The ionisation energy of BN (single layer) is to be brought to 6.011 eV, within 0.006 eV, by choosing the biaxial strain in its plane. r2SCAN calculations in GPAW 26.7.0 are used. Runs can be made at -1.5, -0.75, 0, +0.75 and +1.5 % only.

The search starts at +1.5 %. This gives 6.102 eV. A result that is too high at an extreme setting leaves settings on one side only. The search therefore continued with +0.75 %. This run gave 6.073 eV.

A linear estimate from the last two runs puts the target near -0.85 %. The closest setting is -0.75 %, which gives 6.011 eV. This is close enough to the target. The search took three runs in all.